The aim is to find the biaxial strain in the (11-20) plane at which the volume per atom of GaN (wurtzite) reaches 11.261 Å³, within 0.030 Å³. This is determined by calculations with LDA in VASP 6.6.1. Results may be obtained at 0, +1.2, +2.4 and +3.6 %, but not at intermediate or other settings.

At +3.6 %, the first run yields 11.672 Å³.

At this stage the result was too high. It is known that stretching a crystal usually gives it more volume. Accordingly, the search moved to +2.4 %, where the calculated value was 11.469 Å³.

The straight line through the two most recent points crosses the target at about +1.2 %. A run at +1.2 %, the nearest available setting, gives 11.275 Å³.

As this is within the tolerance of the target value, no further runs were made. The search required three runs.